Which of 10 crystals of space group C2 has a Young's modulus of 125.6 GPa, within 7.0 GPa? Candidates are calculated one at a time with MACE-MPA-0 in MACE 0.3.16. Earlier calculations already give the volume per atom of every candidate, listed below.

```
candidate       volume per atom (Å³)
MgZn4CdSe6                      25.3
Al3AsP2O12                      14.3
CuAuSi4Sn4                      20.8
LaYSi2O7                        14.1
LuSc5Ta2O14                     12.0
ZrSi2GeO8                       17.2
Zn2Cu4GeSnSe8                   23.3
Ta3NbP4                         15.5
Al2Ga2In2SbAs5                  26.5
LuTaO4                          12.8
```

Guiding the choice: in earlier results for crystals of space group C2, those with a larger volume per atom mostly had a lower Young's modulus.

1. For LuTaO4, the first candidate, the calculated Young's modulus is 157.5 GPa.
2. Too high. Next is Al3AsP2O12, which has a larger volume per atom (14.3 Å³), giving 63.2 GPa.
3. A linear estimate from the last two results places the target near a volume per atom of 13.3 Å³. The closest remaining candidate is LaYSi2O7 (14.1 Å³), which gives 124.1 GPa.

Close enough to 125.6 GPa. This crystal is the one, found after three runs.